Goal: the pressure at which InCuO2 (P6_3/mmc) has a band gap of 0.542 eV, within 0.009 eV. Calculations with LDA in SIESTA. Choice of setting is restricted to 0, 2, 4 and 8 GPa.

At 0 GPa the result is 0.488 eV.

Since the first run already sat at an end of the range and came out too low, the search can only move the other way. 2 GPa gives 0.538 eV. The target of 0.542 eV is met within tolerance, so the search stops here.